A search was made among 11 films that contain bismuth for a minimum direct gap of 2.93 eV, within 0.09 eV, with each candidate calculated in turn using PBEsol in GPAW. The table below gives the mean nearest-neighbour distance of every candidate, as known from previous calculations.

```
candidate        crystal structure                    film  mean nearest-neighbour distance (Å)
Bi4PClO4(010)                 C2/m                   3.8 Å                               2.2362
Li2LuBiS4(010)                C2/m                   5.8 Å                               2.5508
CsBiBrF5(11-20)                  –  8 Å, Br at the surface                               2.2201
NaBiTe2(11-20)                 R3m                   5.2 Å                               2.8778
BiAsO4(001)                 I4_1/a                  11.6 Å                               1.8341
BaLiBi(11-20)                P-6m2                   9.7 Å                               2.9526
NbVBi2O8(100)                I-4m2                   7.4 Å                               1.8487
CsBiF6(11-20)                    –   8 Å, F at the surface                               2.1398
TlBiS2(11-20)                 R-3m                   8.2 Å                               2.6883
In2BiP(11-20)                  R3m                   4.4 Å                               2.5922
Bi2SO2(100)                 I4/mmm                   3.8 Å                               2.2461
```

Earlier results for films that contain bismuth showed that those with a larger mean nearest-neighbour distance mostly had a smaller minimum direct gap, and this guided the choice of candidates. The first candidate was CsBiBrF5(11-20), whose minimum direct gap came out as 1.95 eV. As the value fell short of the target, the next candidate was NbVBi2O8(100), whose mean nearest-neighbour distance was smaller at 1.8487 Å. The result was 2.99 eV. The value agreed with the target of 2.93 eV, so this crystal was taken as the one sought.